This section concerns the biaxial strain in the (001) plane needed for the minimum direct gap of AlGaO3 (Cm) to reach 3.362 eV, within a tolerance of 0.020 eV. I ran PBEsol calculations in the unnamed code at successive settings. Calculations can be carried out only at the following settings: -0.75, 0, +0.75 and +1.5 %.

The initial calculation at 0 % resulted in 3.266 eV.

The result is too low, but one point cannot show the direction of change, so I added a run at +1.5 %. This gave 3.035 eV.

A linear estimate from the last two runs places the target near −0.62 %. I therefore ran at −0.75 %, the closest setting available, and obtained 3.362 eV.

This lies within the tolerance around the target of 3.362 eV, so I ended the search after three runs.

Below, each of the runs described above appears in the order in which I performed it.

\begin{tabular}{lr}
\hline
strain (\%) & minimum direct gap (eV) \\
\hline
0 & 3.266 \\
1.5 & 3.035 \\
-0.75 & 3.362 \\
\hline
\end{tabular}